**Screening crystals that contain cobalt for a crystal with a given Debye temperature**

Among 14 crystals that contain cobalt, we look for one with a Debye temperature of 414.09 K, to within 10.00 K. Calculations use MACE-MPA-0 in MACE 0.3.16, one candidate per run. The mean atomic masses of all candidates are available beforehand and listed here:

```
candidate             mean atomic mass (u)
Fe2Co3Ni3 (P-4m2)                       58
TiTaCo2 (P4/mmm)                        87
V2FeCoNi6Pd6 (I-42m)                    75
ZnCoTe2 (P3m1)                          95
GaFe3Co4 (P4/mmm)                       59
MnFe2Co3Ni6 (Pmm2)                      58
CoNi3Cu2Sn2 (Pm)                        75
Al4CoPt (P4/mmm)                        60
MnCo2Ni5 (Cmmm)                         58
CoIrRu (P3m1)                          117
TaNb2AlCo8 (Cm)                         72
HfCo (CsCl type)                       119
AlCoAg (P3m1)                           65
Mn7Co (Cmmm)                            55
```

We choose candidates with one rule in mind: in earlier results for crystals that contain cobalt, those with a higher mean atomic mass mostly had a lower Debye temperature.

1. Candidate one: AlCoAg. Result: 308.17 K.
2. That's too low, so next is a crystal with a lower mean atomic mass: Mn7Co, at 55 u. It gives 444.63 K.
3. The last value is too high. A higher mean atomic mass points to Al4CoPt, at 60 u, which gives 412.22 K.

This is the crystal we were looking for, so the search ends here.